Using PBEsol in FLEUR MaX-R8.1, we search for the biaxial strain in the (001) plane that gives MgH2 (Pbcn) an effective hole mass of 1.187 mₑ, within 0.030 mₑ. The crystal structures had been relaxed with PBE before these calculations. The choice is limited to -2, -1, 0, +1 and +2 %, because runs were possible only at these settings.

At 0 %, the first calculation gives 1.074 mₑ. This is too low, and one run does not show which way to go, so a second run is made at -2 %. It gives 1.446 mₑ.

From a straight line through the last two runs, the target should be reached near -0.6 %. The run at -1 %, the nearest available setting, gives 1.184 mₑ. This is within the tolerance, so the search ended after three runs.